Goal: find the biaxial strain in the (100) plane at which the density of SrFeCO2 (P4/mmm) reaches 5.116 g/cm³, within 0.008 g/cm³. Calculations with SevenNet-l3i5 in SevenNet. The available settings are -1.2, 0, +1.2 and +2.4 %, and no others can be run.

Run 1: 0 %, result 5.139 g/cm³. As stretching a crystal usually lowers its density, a value that is too high calls for a step toward +2.4 %. That run gives 5.055 g/cm³. The last two runs put the target at about +0.7 % on a straight line. The closest setting, +1.2 %, gives 5.101 g/cm³. No setting meets the target. 0 % and +1.2 % are neighbours, and 5.116 g/cm³ lies between their results, but neither result is within tolerance. The closest is +1.2 % at 5.101 g/cm³. A straight line between the two results reaches 5.116 g/cm³ at about +0.7 %.